### A wanted band gap and where to find it among crystals that contain aluminium

We now ask which of 10 crystals that contain aluminium has a band gap of 3.09 eV, within 0.10 eV, calculating the band gap for one candidate at a time with PBE in FLEUR MaX-R8.1. The crystal structures used here had been relaxed beforehand with PBEsol. The table below lists the mean atomic mass of every candidate, which is known in advance.

```
candidate           mean atomic mass (u)
AlRh (CsCl type)                   64.95
LuAl2BiO6 (P4/mmm)                 53.39
ScAlInN3 (P3m1)                    38.13
Al2Cu3Ag3 (R-3m)                   71.03
AlGaO3 (R-3c)                      28.94
AlN (P6_3/mmc)                     20.49
InAlN2 (Pmn2_1)                    42.45
AlAg6Sb (Pmm2)                     99.50
ScAlO3 (R-3c)                      23.99
Mg2AlIn (P2/m)                     47.60
```

Earlier results for crystals that contain aluminium show that those with a higher mean atomic mass mostly have a smaller band gap, and this guides our choice among the candidates.

For the first candidate, Mg2AlIn, the band gap comes to 0.00 eV. To raise the result, a candidate with a lower mean atomic mass is selected: AlN (20.49 u), giving 3.42 eV. The straight line through the two most recent results reaches the target at a mean atomic mass of about 23.11 u. Choosing the nearest remaining crystal, ScAlO3 with 23.99 u, we find 3.98 eV. The rule of thumb fails for ScAlO3, whose result lies further from the target, and this reminds us that the mean atomic mass is not the only influence. We carry on with the search. Since the result is too high, InAlN2 comes next. Its mean atomic mass of 42.45 u is higher. The calculation gives 1.11 eV. If we draw a straight line through the last two results, the target falls at a mean atomic mass of roughly 29.71 u. The closest remaining candidate is AlGaO3, at 28.94 u, which yields 3.08 eV. This crystal thus meets the target of 3.09 eV within the tolerance, and the search is complete after five runs.